This entry determines the pressure at which the c-axis product of resistivity and mean free path of RhO2 (rutile) reaches 11.958 ×10⁻¹⁶ Ω m², within 0.006 ×10⁻¹⁶ Ω m², using PBEsol calculations in the unnamed plane-wave code. Runs exist for 0, 1.5, 3 and 6 GPa only.

The first run, at 0 GPa, gives 11.977 ×10⁻¹⁶ Ω m².

Too high a value at the very first setting, which lies at one end of the range, leaves settings on one side only. Of these, 1.5 GPa is tried next and gives 11.954 ×10⁻¹⁶ Ω m².

Here the result is close enough to 11.958 ×10⁻¹⁶ Ω m² to fall within the tolerance, which ends the search.

By interpolation, the setting for exactly 11.958 ×10⁻¹⁶ Ω m² is about 1.24 GPa.